We searched for the share of Se replaced by Sb that gave TaSe2 (P6_3/mmc) a distance to the site's neighbours of 2.873 Å, within 0.020 Å. The calculations used r2SCAN+D3(BJ) in the unnamed plane-wave code. The answer had to come from runs at 0, 2.78, 6.25 and 25 %. Those were the only settings allowed.

A first run at 2.78 % came out at 2.814 Å.

The value lay below the target. One run could not tell us which way to move. At 6.25 %, we got 2.865 Å.

The result was close enough to the target of 2.873 Å. The search ended after two runs.